Screening crystals that contain aluminium by minimum direct gap

The question was which of 14 crystals that contain aluminium has a minimum direct gap of 5.722 eV, within 0.090 eV. I calculated the minimum direct gap one candidate at a time with PBE in CP2K 2026.2. For each candidate, the volume per atom is known from previous calculations:

```
candidate       structure  volume per atom (Å³)
Al2B3Sb5               C2                  22.8
Al2SnPbO6            Imm2                  11.2
AlB5N6                 R3                   6.7
InAlN2               R-3m                  10.8
AlGa2P3                Cc                  21.0
YAlS3                R-3c                  19.7
ScAl2InN4            R-3m                  10.4
Al5GaP6              P31m                  20.9
Li2AlInS4             I-4                  21.8
AlGa4N5             I-4m2                  11.6
Li2Al2SiGe3O12         P1                  10.9
TaNbAl2O8              P2                  10.3
ScAl2Ga3As6          P3m1                  24.7
Al3InN4              P3m1                  11.9
```

For crystals that contain aluminium, previous results suggest that the volume per atom and the minimum direct gap mostly move in opposite directions. Candidates with a larger volume per atom should therefore have a smaller minimum direct gap, and I chose on that basis. I started with Li2Al2SiGe3O12, which gave 3.655 eV. With the result too low, AlB5N6 came next because of its smaller volume per atom (6.7 Å³). It gave 5.746 eV. This one fits, and the search ended after two runs.